Search among crystals of space group C2/m for a given minimum direct gap

The question here is which of 10 crystals of space group C2/m has a minimum direct gap of 0.47 eV, within 0.09 eV. I calculated the minimum direct gap for one candidate at a time with r2SCAN in the unnamed code. All structures had first been relaxed using PBE+D3(BJ).

The following table gives the known mean atomic mass for every candidate.

| candidate | mean atomic mass (u) |
|---|---|
| ZrSeS | 67.42 |
| ZrHfSi2O8 | 37.82 |
| Hf2Se3S | 104.33 |
| Ga4GeS8 | 46.77 |
| Ga4GeSe8 | 75.64 |
| WMoS4 | 68.01 |
| Ga4GeO8 | 36.89 |
| Zr2Cd2P3Cl3 | 60.65 |
| HfSeS | 96.51 |
| SnSeS | 76.58 |

Among crystals of space group C2/m, a higher mean atomic mass has mostly gone with a smaller minimum direct gap in earlier results. This guided the choice of candidates.

I began with Ga4GeS8, which gave 1.07 eV. As the result was above the target, the next candidate needed a higher mean atomic mass. ZrSeS, with 67.42 u, gave 0.49 eV. Its value matches the target of 0.47 eV within the tolerance, so this is the crystal I was looking for.